Dependence of the mean nearest-neighbour distance of In2Pt3 (P6_3/mmc) on strain along [0001] under uniaxial stress

For In2Pt3 (P6_3/mmc), the strain along [0001] under uniaxial stress that gives a mean nearest-neighbour distance of 2.728 Å within 0.001 Å is determined with PET-OMAD-S, using UPET. No settings other than -2.25, -1.5, -0.75 and 0 % can be used for runs.

A value of 2.745 Å results from the initial run at 0 %. Because stretching a crystal usually moves its atoms apart, and the value so far is too high, the search was moved to -1.5 %. A value of 2.734 Å was found. From a straight line through the two most recent results, the target is expected near -2.32 %. At -2.25 %, the closest available setting, 2.728 Å is obtained. With this, 2.728 Å is reached within the tolerance, and no further setting is tried.

A complete list of the runs, in the order in which they were carried out, is given below.

```
strain (%),mean nearest-neighbour distance (Å)
0,2.745
-1.5,2.734
-2.25,2.728
```